Calculations with HSE06+D3 in VASP 6.6.1 are used to find at which pressure the effective electron mass of HC4NCl (P-1) comes to 1.810 mₑ, within 0.200 mₑ. Runs could be performed at 0, 2, 4 and 6 GPa and at no other settings.

Starting at 0 GPa, the value obtained is 5.887 mₑ. With the first run placed at the extreme end of the range and its result too high, the search could only move in one direction. 4 GPa was therefore tried next, giving 1.323 mₑ.

Since the results at 0 GPa and 4 GPa bracket the target, 2 GPa, which lies between them, comes next and gives 1.933 mₑ. That result is within the tolerance, and no further runs were needed. By interpolation, the value would be exactly 1.810 mₑ at about 2.40 GPa.